Question: which biaxial strain in the (0001) plane gives NbSbBr (P-6m2) an in-plane stress of 0.641 GPa, within 0.100 GPa? It is answered by runs with rev-vdW-DF2 in VASP. Runs can be done only at -1, -0.5, +0.5 and +1 %.

To begin, -1 % is tried, giving -1.408 GPa.

Known from physics: more stretching needs more tensile stress. With the current value too low, the search moves to +0.5 % and obtains 0.673 GPa.

That result is close enough to the target of 0.641 GPa, and the search stops after two runs.